Goal: a net spin moment per atom of 0.224 μB, within 0.040 μB. Candidates: 14 crystals with the Heusler structure. Method: PBE in the unnamed code, one candidate per run.

We already have the density of states near the Fermi level of each candidate from earlier calculations. They are listed below.

```
candidate  DOS within 0.2 eV of the Fermi level (states/eV per atom)
MnPd2Ge                                                          0.5
MnCo2Ge                                                          0.3
Al2CoNi                                                          0.6
Ni2WSb                                                           1.0
MnFe2Ge                                                          1.0
MnInNi2                                                          0.7
MnNi2Sb                                                          0.6
MnRh2Ge                                                          0.5
MnRh2Sn                                                          0.5
TiAl2Co                                                          1.0
TiCo2Mo                                                          0.7
TiCo2Bi                                                          1.3
MnGaNi2                                                          0.7
MnNi2Ge                                                          0.7
```

We choose by density of states near the Fermi level. For crystals with the Heusler structure, a higher density of states near the Fermi level has mostly gone with a smaller net spin moment per atom.

1. The calculation for MnCo2Ge comes first. It gives a net spin moment per atom of 1.250 μB.
2. Too high. Next is Ni2WSb, whose density of states near the Fermi level is higher (1.0 states/eV per atom). The result is 0.250 μB.

This is the crystal we were looking for.